Density of NiPt3Si3Ge (Pm) as a function of strain along [001] under uniaxial stress

Search over strain along [001] under uniaxial stress for NiPt3Si3Ge (Pm). Goal: density = 11.451 g/cm³ within 0.006 g/cm³. Runs: PBEsol, VASP 6.6.1. Runs are available only at 0, +1, +2 and +3 %.

Start at 0 %. Result: 11.490 g/cm³.

The result is too high, and stretching a crystal usually lowers its density. That points to +1 %, which was run next and gives 11.452 g/cm³. The result is close enough to 11.451 g/cm³. Search ends.